# Finding a crystal with a chosen Young's modulus among crystals of space group I-4m2

Among 12 crystals of space group I-4m2, we look for one whose Young's modulus comes to 87.0 GPa, allowing 5.0 GPa either way. We calculate the Young's modulus with SevenNet-0 in SevenNet, one crystal at a time.

Before we begin, it helps to look at the formation energy of each candidate. The values come from earlier calculations and are shown below.

```
candidate,formation energy (eV/atom)
ZrNbSi2O8,-2.83
Be4CdS5,-0.93
ZrCoNiSi2,-0.82
CoNiCu2,0.10
LaMnCoSi2,-0.66
Cu4SiGeO8,-1.21
YScP2O8,-2.99
SiGeSn2O8,-1.84
SrMnAgAs2,-0.49
MgZn4O5,-1.70
La3Si2N3O4,-2.23
NbSi2BiO8,-2.29
```

Earlier calculations on crystals of space group I-4m2 show a trend that guides our choice: crystals of this kind with a higher formation energy mostly have a lower Young's modulus.

We start with SrMnAgAs2, whose Young's modulus comes out as 38.3 GPa. Too low, so next comes Cu4SiGeO8 with a lower formation energy of -1.21 eV/atom, giving 92.7 GPa. The last two results define a straight line, and that line meets the target at a formation energy of about -1.13 eV/atom. Of the remaining candidates, Be4CdS5, with -0.93 eV/atom, is the best match. It gives 83.8 GPa. Because this result is within the tolerance, this crystal is the one we were looking for.